Using r2SCAN in VASP 6.6.1, we compute the volume per atom of 9 crystals that contain gallium one by one until a candidate reaches 12.158 Å³ within 0.600 Å³.

The following table gives the known mean atomic mass of each candidate.

```
candidate      structure  mean atomic mass (u)
AlGa2Sb2P           P3m1                    73
LaGa5Ir           P4/mmm                    97
AlGa5As2N4            Cm                    48
Ga5As4P               Cm                    68
AlGa2As3              Cm                    65
Al2GaAs2P          I-4m2                    51
Ga3In2SbAs4           Cm                    86
ScAlGa2In4O12         P1                    43
AlGaB2N4              Cm                    22
```

For crystals that contain gallium, a higher mean atomic mass mostly goes with a larger volume per atom in earlier results. We use this trend to choose the next candidate.

The search begins with Ga3In2SbAs4, which yields 26.131 Å³.

Since the result is too high, the next candidate has a lower mean atomic mass. ScAlGa2In4O12 (43 u) gives 12.119 Å³.

The value matches the target of 12.158 Å³ within the tolerance, so this crystal ends the search after two runs.